The question addressed here is which of 15 crystals that contain nickel has a maximum zone-centre phonon frequency without LO shift of 256.61 cm⁻¹, within 10.00 cm⁻¹. The maximum zone-centre phonon frequency without LO shift is calculated with PET-OMat-S in UPET, one candidate at a time. The table below lists the candidates together with their mean atomic masses, which are already known.

```
candidate,structure,mean atomic mass (u)
Fe3NiP2,Pmn2_1,48
Fe2NiPdB2,Fmm2,50
Li2Co3Ni3C2,P-4m2,39
NiGe2,fluorite,68
PrNi2Si3,P6/mmm,57
NiRu7,Im-3m,96
NiPtRu2,C2/m,114
Mn3Fe3Ni4,P4/mmm,57
Ti3NiSi8,Pm-3m,36
CoNi4Pt3Si8,Pm,69
Mn3Ni8Pt,P4/mmm,69
MnFeNi5Pt,Pmmm,75
MnCoNi2,Pmmm,58
Ni2CuW,Heusler,91
NiRu3,P-6m2,90
```

For crystals that contain nickel, earlier results indicate that the maximum zone-centre phonon frequency without LO shift is mostly lower where the mean atomic mass is higher. The choice of the next candidate follows this. The first crystal calculated is Ti3NiSi8, with the result 395.38 cm⁻¹. As the value exceeds the target, the next candidate is chosen with a higher mean atomic mass. This is PrNi2Si3 (57 u), which yields 390.39 cm⁻¹. With the value too high, MnFeNi5Pt is chosen next for its higher mean atomic mass of 75 u. Its result is 279.16 cm⁻¹. This is too high, so a crystal with a higher mean atomic mass is taken next: NiRu3, whose mean atomic mass is 90 u. It gives 271.65 cm⁻¹. The result lies above the target. Moving to a higher mean atomic mass, the next candidate is Ni2CuW, at 91 u, and it gives 237.73 cm⁻¹. The search ends here without a match. Taken together with the guiding rule, the results so far place the mean atomic mass of the wanted crystal between 90 u and 91 u, yet none of the untried candidates falls in this interval. The closest result, obtained after five runs, was that of NiRu3, at 271.65 cm⁻¹.